Using SIESTA with PBE+D3(BJ), a series of runs is made to locate the pressure at which the mean nearest-neighbour distance of Al4In3As4P3 (R3m) matches 2.4762 Å to within 0.0030 Å. It should be borne in mind that the workflow permits runs at 0, 1.5, 3 and 4.5 GPa alone.

The search begins at 0 GPa, where the value is 2.4870 Å. It is known that pressure usually brings the atoms closer together. With the present value too high, the search therefore moves to 3 GPa, which returns 2.4548 Å. The last two points, joined by a straight line, meet the target at around 1.0 GPa. Taking the nearest available setting, 1.5 GPa, the result is 2.4702 Å. The target of 2.4762 Å falls between the results for 0 GPa and 1.5 GPa, two neighbouring settings, and outside the tolerance of both. The search therefore closes with no setting found. The nearest result is 2.4702 Å, from 1.5 GPa, and a straight-line estimate places the target at about 1.0 GPa.